The aim is to find, among 12 crystals of space group Pmn2_1 that contain silicon, one with a volume per atom of 14.85 Å³ within 0.20 Å³. Candidates are calculated one at a time with PBEsol in Quantum ESPRESSO 7.5. The following table lists the mean atomic mass of each candidate, which is already known.

```
candidate	mean atomic mass (u)
NiPtSiGe	88.62
TiPtSi2	74.78
TiRuSi2	51.28
PdPtSiGe	100.55
NiRuSi2	53.98
Co4SiGe	56.07
ZrIr2MoSi2	104.63
CoIrSi2	76.83
TiSiO4	23.32
PtIrSi2	110.87
ZrNiSi2	51.52
SiCN2	17.03
```

Earlier results for crystals of space group Pmn2_1 that contain silicon show that those with a higher mean atomic mass mostly have a larger volume per atom. This guides the choice of candidates. For the first candidate, TiSiO4, the volume per atom is found to be 9.09 Å³. The result falls short of the target, so the search turns to a higher mean atomic mass. With ZrIr2MoSi2, whose mean atomic mass is 104.63 u, the value is 14.78 Å³. This crystal is the one sought, and the search ends here.